A lattice parameter b of 6.0664 Å, within 0.0040 Å, is targeted for Ge3SnTe4 (Pmmm) by varying the pressure. All runs were made in VASP 6.6.1 with r2SCAN. Calculations can be carried out at 0, 0.5, 1 and 2 GPa only.

The initial run was done at 0 GPa and yields 6.0850 Å. The value so far is too high. Since pressure usually shortens the lattice parameters, the next run uses 1 GPa, which gives 6.0463 Å. A straight line through the last two runs reaches the target at about 0.48 GPa. The nearest available setting is 0.5 GPa, which gives 6.0651 Å. With this, the tolerance is satisfied and the search was stopped.